## Finding a crystal with a given effective electron mass among crystals that contain oxygen

Question: which of 10 crystals that contain oxygen has an effective electron mass of 0.275 mₑ, within 0.020 mₑ? The effective electron mass is calculated for one candidate at a time with PW91 in SIESTA. Structures: relaxed with PBE before these calculations.

Known band gap per candidate, taken from previous calculations:

| candidate | structure | band gap (eV) |
|---|---|---|
| Sr2ZrHfO6 | P4/mmm | 3.35 |
| Hf2SiGeO8 | I-4 | 4.32 |
| Sr3Zr2HfO9 | P-3m1 | 3.34 |
| SrLu2SnO6 | R32 | 0.98 |
| ZnSn2PbO6 | Cm | 1.95 |
| Ba2ZnCdSe2O2 | Pm | 0.55 |
| AlAsO3 | R3m | 3.73 |
| Ti3GeO8 | Pmmm | 1.23 |
| HfSn3O8 | Pmmm | 1.14 |
| BaSr3Sn4O12 | P-42m | 1.20 |

For crystals that contain oxygen, band gap and effective electron mass have mostly risen together in earlier results: a larger band gap, a larger effective electron mass. Candidates are picked accordingly.

First run on Sr2ZrHfO6: 0.508 mₑ. Since the value is above the target, ZnSn2PbO6 follows, with its smaller band gap of 1.95 eV. It gives 0.432 mₑ. A smaller band gap should lower the result. Candidate BaSr3Sn4O12 (1.20 eV) gives 0.276 mₑ. The target was 0.275 mₑ, and this crystal meets it. Search stopped after three runs.